The task: find, among 10 films that contain phosphorus, a crystal whose ionisation energy comes within 0.1 eV of 5.6 eV. GPAW 26.7.0 computes one candidate after the other with PBEsol.

Earlier calculations already give the mean nearest-neighbour distance of each candidate, listed below.

```
candidate	crystal structure	film	mean nearest-neighbour distance (Å)
Al2SbP(11-20)	R3m	4.1 Å	2.386
K2Be2AsP(11-20)	P-6m2	3.8 Å	2.387
BiP(11-20)	R3m	6.1 Å	2.585
ZnP2(001)	–	14 Å, P at the surface	2.225
Al3As2P(100)	I-4m2	9.9 Å	2.399
In3Sb2P(010)	Imm2	13.4 Å	2.636
BP(110)	zinc blende	9.6 Å	1.925
Na3P(10-10)	P6_3/mmc	4.3 Å	2.645
In2BiP(11-20)	R3m	6.6 Å	2.634
AlInP2(100)	P-4m2	18.0 Å	2.425
```

Earlier results for films that contain phosphorus show that those with a larger mean nearest-neighbour distance mostly have a lower ionisation energy. This trend guides the choice of candidates.

The search starts with Na3P(10-10). Its ionisation energy is 2.3 eV. Too low. We turn to BP(110), whose mean nearest-neighbour distance is smaller at 1.925 Å, and obtain 5.6 eV. The result meets the target of 5.6 eV, so this crystal is the answer.